Finding the strain along [1-100] under uniaxial stress that gives SrZn2Sb2 (P-3m1) the wanted volume per atom

Goal: find the strain along [1-100] under uniaxial stress at which SrZn2Sb2 (P-3m1) has a volume per atom of 27.24 Å³, give or take 0.03 Å³. Method: PET-MAD-S 1.6 in UPET 0.3.1. The settings we could run are -1.2, 0, +1.2 and +2.4 %. Nothing in between was computed.

Starting at 0 % gives 27.17 Å³. Stretching a crystal usually gives it more volume. Given that the value is too low, +1.2 % is the sensible next setting, and it gives 27.33 Å³. This search ends without a match. The target, 27.24 Å³, falls between the results for the neighbouring settings 0 % and +1.2 %, and neither is close enough. 0 % comes nearest, with 27.17 Å³. A linear estimate puts the target at roughly +0.5 %.